# Finding a crystal with a chosen elastic constant C13 among crystals of space group P3m1 that contain lead

There are 14 crystals of space group P3m1 that contain lead to choose from. We want one whose elastic constant C13 is 40.4 GPa, within 1.0 GPa, and we calculate one candidate at a time with SevenNet-l3i5 in SevenNet 0.13.0. The volume per atom of each candidate has been calculated before. These results are collected below.

```
candidate   volume per atom (Å³)
SiSnPbC                   22.675
Pb3TeSeS                  30.737
Si2Sn3Pb3                 35.134
CdHg2PbSe4                32.755
Si5SnPbC5                 13.745
ZnPbTe2                   37.049
GeSnPb2                   35.030
Si2SnPbC2                 17.864
Ge3Pb                     28.499
ZnPbTeSe                  33.185
Si11Pb                    22.240
HgPbTe2                   42.415
Ge3Sn4Pb                  31.786
Si7Ge4PbC4                16.697
```

In earlier results for crystals of space group P3m1 that contain lead, crystals with a larger volume per atom mostly show a lower elastic constant C13. The choice of candidate follows this trend.

First in line is Ge3Pb. The calculated elastic constant C13 is 41.7 GPa.

We are above the target, so the next crystal should have a larger volume per atom. Ge3Sn4Pb fits, with 31.786 Å³, and gives 40.5 GPa.

The result lies within the tolerance, so we have found the crystal we wanted after two runs.